I searched for the biaxial strain in the (110) plane at which the volume per atom of Sc3In2N5 (I4/mmm) comes to 12.37 Å³, with a tolerance of 0.02 Å³, running MACE-MPA-0 in MACE. My runs are limited to -0.75, 0, +0.75 and +1.5 %, with nothing in between.

First I tried 0 %. That gives 12.13 Å³. The result so far is too low, and stretching a crystal usually gives it more volume. That points to +1.5 %, and the run there gave 12.36 Å³. That is within the tolerance, so I stopped there.